### Screening crystals that contain tellurium for a given band gap

This section describes a search among 13 crystals that contain tellurium for a band gap of 0.865 eV, within a tolerance of 0.080 eV. Each candidate was calculated in turn with mBJ as implemented in VASP. All structures were taken from an earlier relaxation with PBE.

The table below lists the mean atomic mass of each candidate, which is already known.

| candidate | structure | mean atomic mass (u) |
|---|---|---|
| Cd5HgTeSe2S3 | Pm | 95.36 |
| Si2TeS3 | C2 | 46.66 |
| ZnBeTeSe | P3m1 | 70.24 |
| GeSb2Te4 | I-4m2 | 118.08 |
| InTe | I4/mcm | 121.21 |
| Ge2SnTe2S | Cm | 91.87 |
| Cd4Te2SeS | R3m | 101.98 |
| ZnCd3Te4 | P-43m | 114.13 |
| SiTe2 | I-42d | 94.43 |
| Hg2TeSe | P-4m2 | 151.94 |
| Li2BiSbTe4 | Pmma | 106.88 |
| SnPbTeS | R3m | 121.39 |
| Cd3HgTe2Se2 | P3m1 | 118.87 |

For crystals that contain tellurium, earlier results indicate that the band gap is mostly smaller where the mean atomic mass is higher. The choice of candidates follows this trend.

The first candidate is Hg2TeSe, whose band gap comes out as 0.000 eV. The value lies below the target. A crystal with a lower mean atomic mass is therefore next: InTe, whose mean atomic mass is 121.21 u. It gives 0.231 eV. This is below the target, so we turned to Li2BiSbTe4, whose mean atomic mass of 106.88 u is lower. Its result is 0.000 eV. The rule of thumb fails for Li2BiSbTe4, whose result lies further from the target. The mean atomic mass alone does not determine the outcome, so we proceed with further candidates. Since the result is too low, we moved to a lower mean atomic mass and calculated ZnBeTeSe (70.24 u), obtaining 2.031 eV. From the last two results, a straight line suggests a mean atomic mass of about 91.28 u. The nearest candidate still available is Ge2SnTe2S, with 91.87 u, and its result is 0.868 eV. With this result, the crystal is identified after five runs.